The aim is to find the strain along [1-100] under uniaxial stress at which WN2 (P-6m2) has a minimum optical phonon frequency of 550.9 cm⁻¹, within 0.6 cm⁻¹. Method: PBEsol in the unnamed code. Runs are possible only at the following settings: -1, 0, +1 and +2 %.

The first run, at -1 %, gives 563.5 cm⁻¹.

Starting at the extreme setting left a value that is too high. Every remaining setting lies on one side. The next run uses +1 % and gives 557.0 cm⁻¹.

A straight line through the two latest runs points to about +2.9 %. The run at +2 %, closest to it, gives 550.8 cm⁻¹.

Close enough to the target. Search finished after three runs.